### Search among crystals with the antifluorite structure for a target transverse speed of sound

Among 11 crystals with the antifluorite structure, I searched for one with a transverse speed of sound within 0.10 km/s of 3.19 km/s, calculating the candidates one at a time with r2SCAN in GPAW 26.7.0. The known mean atomic mass of the candidates is as follows.

```
candidate  mean atomic mass (u)
Rh2As                      93.6
Cu2Ge                      66.6
Zn2Ge                      67.8
Ga2Pt                     111.5
Li2Se                      31.0
Al2Co                      37.6
Li2S                       15.3
Cd2Ge                      99.1
Ca2Ge                      50.9
Mg2Ge                      40.4
Be2Ge                      30.2
```

I relied on a trend seen in earlier results for crystals with the antifluorite structure: where the mean atomic mass is higher, the transverse speed of sound mostly falls. The first candidate is Cu2Ge, and its transverse speed of sound comes out as 1.76 km/s. That is too low, so I turned next to a crystal with a lower mean atomic mass: Be2Ge, whose mean atomic mass is 30.2 u. It gives 4.00 km/s. A straight line through the last two results puts the target at a mean atomic mass of about 43.4 u. Of the remaining candidates, Mg2Ge comes nearest, at 40.4 u. It gives 3.98 km/s. That is too high, so I turned next to a crystal with a higher mean atomic mass: Ca2Ge, whose mean atomic mass is 50.9 u. It gives 3.14 km/s. This is the crystal sought, with a value that matches 3.19 km/s within the tolerance.